## Tuning the mean nearest-neighbour distance of SrF2 (fluorite) by thickness of a film with (111) faces

This section determines the thickness of a film with (111) faces for which SrF2 (fluorite) has a mean nearest-neighbour distance of 2.4666 Å, with a tolerance of 0.0010 Å. The calculations were done with VASP at the PBEsol level. Permitted settings for the runs: 6.6, 10, 13.3 and 16.6 Å.

The first run, at 10 Å, gives 2.4825 Å. The value is too high, and the direction of change is not yet known, so a second run is made at 6.6 Å, giving 2.4661 Å. This meets the target of 2.4666 Å within the tolerance, and the search stops here.